At which strain along [100] under uniaxial stress does the volume per atom of GaAl3As4 (Amm2) reach 23.108 Å³, within 0.030 Å³? We answer this with PBEsol calculations in the unnamed code. Calculations are available only at -3, -1.5, 0, +1.5 and +3 %.

We begin at 0 % and obtain 22.802 Å³. The value is too low. Since stretching a crystal usually gives it more volume, the next setting is +1.5 %, which gives 22.967 Å³. Linear estimation puts the target at about +2.8 %. The nearest setting available is +3 %, giving 23.124 Å³. This is within tolerance, and the search ends.